We search 9 crystals that contain chlorine for a band gap of 4.3 eV, allowing 0.2 eV either way. One candidate at a time, the band gap is calculated with PBE in GPAW. Earlier calculations give us a starting point: the formation energy of each candidate, shown in the table below.

```
candidate,structure,formation energy (eV/atom)
Cs2CdPbBr5Cl,P4/mmm,-1.388
Na3LiBrCl3,Ima2,-1.750
RbBa2PCl2,P-6m2,-1.714
Rb2CuBiCl6,P4/mmm,-1.255
Li2Ag2BrCl3,Pmm2,-1.085
Na2MnCl4,Pbam,-1.525
BeCl2,P3_121,-1.405
CaClF,P4/nmm,-3.169
Ta2Ag2P3Cl3,Amm2,-0.365
```

Earlier results show that, for crystals that contain chlorine, the band gap is mostly smaller where the formation energy is higher. This is the rule we use to pick candidates.

Our first calculation is for RbBa2PCl2, with a result of 1.3 eV. The value lies below the target, so we turn to CaClF, whose formation energy of -3.169 eV/atom is lower. It comes out at 5.7 eV. The value lies above the target, so we turn to Na3LiBrCl3, whose formation energy of -1.750 eV/atom is higher. It comes out at 4.3 eV. That does it: Na3LiBrCl3 gives 4.3 eV, close enough to 4.3 eV, and we needed three runs.